This search targets a minimum optical phonon frequency of 170 cm⁻¹ (within 1 cm⁻¹) for NbP (I4_1md), varying the biaxial strain in the (100) plane. All runs use PET-MAD-S 1.6 in UPET 0.3.1. Runs can be performed at -0.75, 0, +0.75 and +1.5 %, but not at any intermediate setting.

A first run at 0 % gives 177 cm⁻¹. That is above the target. A second run, at +1.5 %, gives 170 cm⁻¹ and shows the direction. That result meets the target of 170 cm⁻¹ within the tolerance, and we stop after two runs.